How the strain along [001] under uniaxial stress can bring HfO2 (P4_2/nmc) to a wanted electronic permittivity

Using VASP with PBEsol, runs at several settings were made to find the strain along [001] under uniaxial stress at which the electronic permittivity of HfO2 (P4_2/nmc) is 5.107, within 0.005. Only the settings -1.5, 0, +1.5 and +3 % were available for the runs.

I started with a run at 0 %, which gives 5.133. This is too high, and one run alone does not show which way to go, so a second run was made at +3 %, which gives 5.074.

Drawing a straight line through the last two results, the target would be reached at about +1.3 %. The closest setting available is +1.5 %, and it gives 5.104. As this falls within the allowed deviation from 5.107, the search stopped here, having taken three runs in total.